# A search over the biaxial strain in the (100) plane for a wanted minimum direct gap of YB3O6 (Ibam)

Target: a minimum direct gap of 5.83 eV for YB3O6 (Ibam), within 0.01 eV, reached by adjusting the biaxial strain in the (100) plane. Method: r2SCAN, in VASP. Calculations are available only at the following settings: -2.4, -1.2, 0, +1.2 and +2.4 %.

Starting at 0 %, the result is 5.88 eV. Since the result is too high and the direction of change is not yet known, a second setting, -1.2 %, is tested. It gives 5.96 eV. A linear estimate from the last two points puts the target near +0.7 %, so the run is made at +1.2 %, the closest setting available, and gives 5.81 eV. The search ends without a match. Between 0 % and +1.2 % there is no further setting, and the target of 5.83 eV lies between their results. Neither is close enough. The nearer result belongs to +1.2 %, namely 5.81 eV. Interpolating linearly, the target would be reached at about +0.9 %.

Each run mentioned above appears once in the table below, in the order of execution.

| strain (%) | minimum direct gap (eV) |
|---|---|
| 0 | 5.88 |
| -1.2 | 5.96 |
| 1.2 | 5.81 |